Selecting from crystals that contain aluminium on the basis of minimum direct gap

Here 11 crystals that contain aluminium are searched for a minimum direct gap of 2.36 eV, within 0.10 eV, with one candidate at a time calculated by r2SCAN in VASP. Values of the volume per atom for all candidates are available from earlier calculations and appear below.

| candidate | structure | volume per atom (Å³) |
|---|---|---|
| AlIn4Sb3P2 | Imm2 | 29.92 |
| Al2GaBiAs2 | I-4m2 | 25.65 |
| YAl2GaN4 | C2/m | 10.22 |
| Al4AsP2N | R3m | 18.34 |
| Al3Ga3Sb2As3P | Cm | 24.28 |
| Sc2AlGaS6 | Cm | 20.30 |
| HfAl2PbO6 | P4/mmm | 10.09 |
| Al3InAs2P2 | Pm | 22.86 |
| TaAlPb2O6 | Fm-3m | 12.09 |
| ScAlIn2N4 | I-4m2 | 11.39 |
| Al2Sn2O7 | C2/m | 12.80 |

For crystals that contain aluminium, earlier results indicate that the minimum direct gap is mostly smaller where the volume per atom is larger. The search uses this as a guide.

1. For AlIn4Sb3P2, the first candidate, the result is 0.35 eV.
2. Too low a result calls for a smaller volume per atom, and Al4AsP2N, with 18.34 Å³, gives 0.33 eV.
3. Here the rule of thumb fails: Al4AsP2N moved the result away from the target, and the volume per atom is clearly not all that counts. The search proceeds. Next, because the value is too low, comes HfAl2PbO6, whose volume per atom of 10.09 Å³ is smaller. Its result is 3.50 eV.
4. On a straight line through the two latest results, the target lies near a volume per atom of 13.06 Å³. Among the remaining candidates, Al2Sn2O7 (12.80 Å³) is closest and yields 2.39 eV.

Since this is within the tolerance of the target value, this crystal is the one that was looked for, found after four runs.